Which of 11 crystals of space group Cmmm has a maximum zone-centre phonon frequency without LO shift of 286.0 cm⁻¹, within 20.0 cm⁻¹? We answer this by calculating candidates one by one with PBEsol in VASP 6.6.1.

The following table gives the volume per atom of the candidates, as found in earlier calculations.

| candidate | volume per atom (Å³) |
|---|---|
| CoCu3 | 11.07 |
| VGeO4 | 9.60 |
| NbWO4 | 11.33 |
| LaTaO4 | 14.60 |
| ScTaO4 | 11.83 |
| CrSnO4 | 10.82 |
| YTaO4 | 13.14 |
| TaNb | 17.73 |
| Mg6Te5Se | 24.89 |
| NbMo5 | 15.66 |
| Al3Pt5 | 14.41 |

The choice is guided by a trend seen in earlier results for crystals of space group Cmmm: a larger volume per atom mostly comes with a lower maximum zone-centre phonon frequency without LO shift. The search opens with LaTaO4, whose maximum zone-centre phonon frequency without LO shift is 786.0 cm⁻¹. This is too high, so we turn to a crystal with a larger volume per atom: Mg6Te5Se, with 24.89 Å³. It gives 220.0 cm⁻¹. That falls short, so a crystal with a smaller volume per atom is next. For TaNb, with a volume per atom of 17.73 Å³, we find 167.4 cm⁻¹. Against expectation, TaNb moved away from the target, a reminder that the volume per atom is only a rough guide. Since the result is too low, we move to NbMo5, whose volume per atom of 15.66 Å³ is smaller. Its result is 267.1 cm⁻¹. The result for NbMo5, 267.1 cm⁻¹, is within the tolerance, so the search ends here after four runs.